Calculations with PBE+D3 in CP2K serve to determine the pressure at which Ge9Sn (Imm2) reaches a lattice parameter b of 20.68 Å, within 0.03 Å. Calculations can be carried out only at the following settings: 0, 2, 4 and 6 GPa.

A first run at 4 GPa yields 20.27 Å. So far the result is too low, and pressure usually shortens the lattice parameters. This points to 0 GPa as the next setting, which yields 20.69 Å. This meets the target of 20.68 Å within the tolerance, and no further runs are needed after two runs.